# Matching a required bulk modulus within crystals with the half-Heusler structure that contain germanium

This section searches 9 crystals with the half-Heusler structure that contain germanium for a bulk modulus of 48.30 GPa ± 4.00 GPa. Calculations use PET-OMAD-S in UPET, one candidate at a time. The table lists the formation energy of every candidate, taken from earlier calculations.

| candidate | formation energy (eV/atom) |
|---|---|
| ZrPdGe | −0.823 |
| LiInGe | −0.261 |
| NbRhGe | −0.598 |
| LiAlGe | −0.298 |
| TiPtGe | −0.898 |
| LiTlGe | −0.100 |
| ZrPtGe | −1.036 |
| LiGaGe | −0.292 |
| MgCdGe | −0.119 |

Among crystals with the half-Heusler structure that contain germanium, a higher formation energy has mostly gone with a lower bulk modulus in earlier results, and the search uses this. The first candidate is LiGaGe. Its bulk modulus is 53.16 GPa. Since the value is above the target, LiInGe is chosen for its higher formation energy (−0.261 eV/atom). Result: 45.71 GPa. This crystal is the one that was looked for.